Adjustment of the volume per atom of ZrHfO4 (Pc) by variation of biaxial strain in the (001) plane

Calculations with CHGNet 0.3.0 in the chgnet package were used to establish at which biaxial strain in the (001) plane the volume per atom of ZrHfO4 (Pc) comes to 11.337 Å³, with a tolerance of 0.020 Å³. Calculations are available only at -2.4, -1.6, -0.8 and 0 %.

An initial calculation at 0 % resulted in 11.527 Å³. As the result is too high and stretching a crystal usually gives it more volume, the search was moved accordingly. With -1.6 %, 11.323 Å³ was obtained. The required value of 11.337 Å³ is reproduced within the tolerance. No further settings were tried. An exact value of 11.337 Å³ would be expected at approximately -1.490 %, by interpolation between the runs.